### Adjusting the strain along [010] under uniaxial stress to reach a set density in CdPb3Te3Se (Pmmm)

The strain along [010] under uniaxial stress at which the density of CdPb3Te3Se (Pmmm) attains 8.31 g/cm³, within 0.02 g/cm³, was located by means of PBEsol calculations in GPAW. Runs are available at -3.6, -2.4, -1.2 and 0 % and at no other settings.

At 0 %, the initial run gave a value of 8.18 g/cm³. The next setting, −2.4 %, was selected on physical grounds: the value so far was too low, and stretching a crystal usually lowers its density. This run gave 8.35 g/cm³. Since the target falls between the values obtained at −2.4 % and 0 %, we chose −1.2 %, which lies between them, and obtained 8.26 g/cm³. No setting met the tolerance. The target of 8.31 g/cm³ lies between the results for −2.4 % and −1.2 %, which are neighbouring settings, but neither result is close enough. The nearer of the two is −2.4 %, with 8.35 g/cm³, and linear interpolation between them places the target at about −1.9 %.